Among 11 crystals of three elements, a crystal with a minimum optical phonon frequency of 84.39 cm⁻¹, within 3.00 cm⁻¹, was sought by calculating the minimum optical phonon frequency of one candidate after another with PBEsol in VASP 6.6.1.

The table below lists the candidates together with their bulk modulus, taken from earlier calculations.

| candidate | structure | bulk modulus (GPa) |
|---|---|---|
| ScCoSn | Fmmm | 111.2 |
| ZnSnN2 | P3m1 | 141.0 |
| Mn4Se3S | P-43m | 36.8 |
| Sr2MgS3 | P-3m1 | 59.5 |
| Bi2SeO2 | I4/mmm | 87.7 |
| Cs3P2Cl9 | P-3m1 | 12.8 |
| Ga2TeS | R-3m | 64.9 |
| Na2HCl | R-3m | 23.4 |
| Hf2NiRu | P4/mmm | 181.1 |
| ZnGeN2 | I-42d | 181.8 |
| K4CdP2 | R-3m | 17.7 |

In earlier results for crystals of three elements, the bulk modulus and the minimum optical phonon frequency mostly rise together, and this relation guided which candidate came next.

The initial candidate, Mn4Se3S, has a calculated minimum optical phonon frequency of 65.30 cm⁻¹. Too low a value calls for a higher bulk modulus, so Ga2TeS, with 64.9 GPa, follows and gives 86.00 cm⁻¹. Its result meets the target of 84.39 cm⁻¹ within the tolerance, which identifies it as the crystal sought.